The target was an in-plane stress of -6.23 GPa, within 0.50 GPa, for NiPd2PtGe4 (Pm), to be reached by choosing the biaxial strain in the (100) plane. The calculations were done with PBEsol in the unnamed plane-wave code. Runs were possible only at -3, -1.5, +1.5 and +3 %.

The starting point was +1.5 %, where the value came out as 2.72 GPa. The last value was too high. The next setting, -1.5 %, was taken from the side indicated by the fact that more stretching needs more tensile stress, and the run gave -3.12 GPa.

A straight line through the last two runs reached the target at about -3.1 %. The nearest available setting was -3 %, which gave -5.99 GPa. That value was close enough to -6.23 GPa, and the search stopped there, having taken three runs.